For Ti3NbSi2Ge2 (Pmmm), the pressure is sought at which the lattice parameter c comes to 7.4613 Å (within 0.0040 Å). The runs use r2SCAN+rVV10 in VASP 6.6.1. The accessible settings are limited to 0, 4, 8 and 16 GPa.

The first run, at 16 GPa, gives 7.4381 Å. The result so far is too low. As pressure usually shortens the lattice parameters, the search moves to 4 GPa, which yields 7.4767 Å. The last two runs give a linear estimate of about 8.8 GPa. At 8 GPa, the nearest available setting, the result is 7.4589 Å. The target 7.4613 Å is met within the tolerance, and the search ends.